### What share of Sc replaced by Y gives Sc2AsTe (R-3m) the wanted lattice parameter a

For Sc2AsTe (R-3m) I look for the share of Sc replaced by Y that brings the lattice parameter a to 7.05 Å, give or take 0.02 Å, using HSE06 in the unnamed code. The settings available to me are 0, 33.3, 50, 83.3 and 100 %, and no others.

The first setting I try is 0 %. Result: 6.87 Å.

The first run already sat at an end of the available settings and gave a value that is too low. Only one direction is left to try. I took 50 %, which gives 7.06 Å.

That is within the tolerance, so I stop here after two runs.

Interpolating between runs places exactly 7.05 Å near 47.4 %.